## Searching crystals that contain fluorine for the desired band gap

The aim here is to find which of 14 crystals that contain fluorine has a band gap of 7.9 eV within 0.3 eV, calculating the band gap with HSEsol in VASP 6.6.1 for one candidate at a time. Before these calculations, all structures were relaxed with r2SCAN. Known values of the mean atomic mass for all candidates are collected in the following table.

| candidate | structure | mean atomic mass (u) |
|---|---|---|
| Sc3C2F | P-3m1 | 29.6 |
| CuBiNF | P3m1 | 76.4 |
| Cs2PtCl3F3 | Fmm2 | 69.4 |
| Na3AlF6 | Fm-3m | 21.0 |
| Na3GaF6 | Fm-3m | 25.3 |
| Na3ScF6 | Fm-3m | 22.8 |
| RbCdF3 | cubic perovskite | 51.0 |
| Cs2PtClF5 | I4mm | 65.7 |
| Rb2KAsF6 | Fm-3m | 39.9 |
| KTiTlF6 | P3m1 | 45.0 |
| Na3InF6 | Fm-3m | 29.8 |
| RbMgF3 | cubic perovskite | 33.4 |
| CaZnBiF | P4/nmm | 83.4 |
| TiTl2F6 | P-3m1 | 63.4 |

For crystals that contain fluorine, previous results indicate that the band gap is mostly smaller when the mean atomic mass is higher, and the search made use of this.

1. For RbCdF3, the first candidate, the calculated band gap is 5.0 eV.
2. To raise the value, the search moves to a lower mean atomic mass and takes Sc3C2F (29.6 u), which gives 1.2 eV.
3. That Sc3C2F moves the result away from the target shows that the mean atomic mass is not the only factor at work, and the search carries on. Since the result lies below the target, the next candidate has a lower mean atomic mass. It is Na3ScF6, at 22.8 u, and it gives 7.8 eV.

This crystal meets the target within the tolerance and ends the search.